## How the strain along [11-20] under uniaxial stress sets the uniaxial stress of Zr2HfN3 (P-3m1)

For Zr2HfN3 (P-3m1), we look for the strain along [11-20] under uniaxial stress that brings the uniaxial stress to 7.9 GPa, allowing a tolerance of 0.8 GPa. Each run is a PBEsol calculation in VASP 6.6.1. Keep in mind that runs are possible at -2.4, -1.2, +1.2 and +2.4 % and at no other settings.

The first run, at −2.4 %, gives −8.5 GPa. The result is too low. Physics helps with the next choice here: more stretching needs more tensile stress. Following this, we move to −1.2 %, which gives −4.1 GPa. By a linear estimate through the last two runs, the target lies near +2.1 %. The run at +2.4 %, the nearest available setting, gives 8.4 GPa. The result is within the tolerance of the target value, so no further runs are needed. In total the search took three runs.